**Reaching a wanted lattice parameter a in In2O3 (R-3c) by adjusting the share of In replaced by Au**

Using CHGNet 0.3.0 in the chgnet package, we search for the share of In replaced by Au at which the lattice parameter a of In2O3 (R-3c) equals 5.5749 Å to within 0.0020 Å. In answering this, we are restricted to the settings at which a run can be made, namely 0, 3.57, 6.25 and 25 %.

At 25 %, the first calculation gives a value of 5.6143 Å. A value that is too high at an end of the range tells us which way to go, since settings exist on one side only. The next step is 6.25 %, and this run gives 5.5808 Å. A straight line through the last two runs reaches the target at about 2.9 %. The nearest available setting is 3.57 %, which gives 5.5751 Å. The target is met at 3.57 % with 5.5751 Å, and the search has taken three runs.